Maximum zone-centre phonon frequency without LO shift among crystals of space group I4_1/amd that contain oxygen

The task is to find a crystal with a maximum zone-centre phonon frequency without LO shift of 433 cm⁻¹, within 10 cm⁻¹, among 11 crystals of space group I4_1/amd that contain oxygen. The maximum zone-centre phonon frequency without LO shift of each candidate is computed separately with MACE-MPA-0 in MACE. The table lists the mean nearest-neighbour distance of every candidate, taken from earlier calculations.

```
candidate,mean nearest-neighbour distance (Å)
SnO2,2.078
MnZnO2,2.160
BaLi2O2,2.003
TaGaO4,1.862
CsNdO2,2.417
NdCuO2,2.329
NaScO2,2.136
AuO2,2.065
NaLaO2,2.437
ZrO2,2.107
BaAu2O2,2.173
```

Earlier results for crystals of space group I4_1/amd that contain oxygen show that those with a larger mean nearest-neighbour distance mostly have a lower maximum zone-centre phonon frequency without LO shift. This guides the choice of the next candidate. A first calculation, for SnO2, yields a maximum zone-centre phonon frequency without LO shift of 618 cm⁻¹. The value exceeds the target, so the choice moves to a larger mean nearest-neighbour distance. NdCuO2 (2.329 Å) gives 479 cm⁻¹. From the last two results, a linear estimate gives a mean nearest-neighbour distance of roughly 2.412 Å. Among the candidates left, CsNdO2 is nearest with 2.417 Å. The result is 435 cm⁻¹. This is the required crystal. The search took three runs.